One by one, 12 crystals that contain cadmium can be calculated with r2SCAN in the unnamed code. The question is which of them has a minimum optical phonon frequency of 22.2 cm⁻¹, within 3.0 cm⁻¹.

The following table lists the volume per atom of the candidates, known from earlier calculations.

| candidate | volume per atom (Å³) |
|---|---|
| MgCdSe2 (P3m1) | 27.6 |
| CdCu2SnSe3S (Cm) | 23.7 |
| CsCdF3 (cubic perovskite) | 17.9 |
| Cd2HgSeS2 (Imm2) | 26.7 |
| CdZnS2 (R3m) | 22.4 |
| HfCdO3 (R-3) | 13.1 |
| Mg2Zn2CdO5 (Imm2) | 12.6 |
| Ga2CdO4 (I-4) | 14.3 |
| Cd5Te4Se (R3m) | 33.9 |
| CdP2 (Pna2_1) | 23.4 |
| CdSnO3 (R32) | 12.9 |
| Mg2Cd2HgTe5 (R3m) | 34.7 |

The search is guided by earlier results for crystals that contain cadmium, in which a larger volume per atom usually came with a lower minimum optical phonon frequency.

The search starts with CdCu2SnSe3S, whose minimum optical phonon frequency turns out to be 50.3 cm⁻¹.

That is too high, so the next candidate should have a larger volume per atom: Cd5Te4Se, at 33.9 Å³. It gives 21.3 cm⁻¹.

That is close enough to the target to end the search, after two runs, with this crystal.